Here we search 12 films that contain chlorine for one with an electron affinity of 4.61 eV, accepting a deviation of 0.10 eV. The calculations, made one candidate at a time, use PBE in Quantum ESPRESSO.

The following table gives the band gap for every candidate. These values were obtained in earlier calculations.

```
candidate	crystal structure	film	band gap (eV)
SrCa2Cl2F4(110)	–	10 Å, Cl at the surface	5.5
CaCdAsCl(11-20)	P-6m2	7.0 Å	1.7
CsTlICl(110)	P4mm	7.0 Å	3.3
Na5Br4Cl(100)	I4/mmm	4.2 Å	3.9
LiCl(11-20)	wurtzite	5.9 Å	5.8
K2BrCl(11-20)	R-3m	4.6 Å	4.2
Cs2PbCl6(110)	Fm-3m	7.6 Å	1.6
Bi4PClO4(010)	C2/m	3.9 Å	1.2
GaAgSbCl(11-20)	R3m	4.4 Å	2.1
CsAgCl2(001)	Cmcm	11.6 Å	2.7
KSeClO3(001)	–	7 Å, Se at the surface	1.1
BaBrCl(100)	P4/nmm	9.9 Å	4.7
```

Earlier results for films that contain chlorine show that those with a larger band gap mostly have a smaller electron affinity. We use this trend to guide our choice.

The first candidate is Na5Br4Cl(100), with a calculated electron affinity of 2.30 eV. We are below the target, so we look for a smaller band gap. The choice falls on Bi4PClO4(010), with 1.2 eV, which gives 3.43 eV. The result lies below the target. We therefore turn to KSeClO3(001), which has a smaller band gap of 1.1 eV, and obtain 4.58 eV. With this result we have found the crystal we were looking for, and no further candidates need to be examined.